The question was at which biaxial strain in the (110) plane the minimum direct gap of Si5GeN8 (I-4) reaches 3.53 eV, to within 0.03 eV. I've tried to answer it with PBE calculations in VASP. We can run at 0, +1, +2 and +3 %, but not at anything in between or beyond those.

Starting at 0 %, I obtained 3.68 eV. The first run used a setting at one end of the range, and its result was too high. That leaves only the settings on one side, so I tried +2 % next, which gave 3.32 eV. A straight line through the last two runs reaches the target at about +0.8 %. The nearest available setting is +1 %, which gave 3.52 eV. That falls within the tolerance, so no further runs were needed.